Problem: which of 13 crystals of three elements has a density of 6.870 g/cm³, within 0.200 g/cm³? We calculate the density one candidate at a time, with WC in SIESTA 5.4.2. We already have the mean atomic mass for each crystal. It is shown in the table.

```
candidate,mean atomic mass (u)
In2CdO4 (spinel),58.0
Zn3CdSe4 (Cm),78.1
Au2BrO3 (R-3m),87.0
In2BiAs (P-4m2),128.4
In3Ni2Pd (Cmmm),94.7
Zr3Ti5Si8 (Pm),46.1
CrReO4 (P-43m),50.4
TiWO5 (Pmn2_1),44.5
In4Sb3P (Amm2),106.9
ScIn3O6 (R3),48.5
LiIn3Pt2 (R3m),123.6
GaInSb2 (Ima2),107.0
ZrSiO4 (I4_1/amd),30.6
```

For crystals of three elements, earlier results link the mean atomic mass to the density. A higher mean atomic mass mostly comes with a higher density. The search follows this trend.

Step 1: calculate Zr3Ti5Si8. The result is 4.862 g/cm³. This is too low. So we choose a crystal with a higher mean atomic mass: Au2BrO3, with 87.0 u. It gives 8.816 g/cm³. A linear estimate from the last two results suggests a mean atomic mass of about 66.9 u. Among those left, In2CdO4 is nearest, at 58.0 u. Its result is 6.801 g/cm³. This is within the tolerance. So this crystal is the one we were looking for.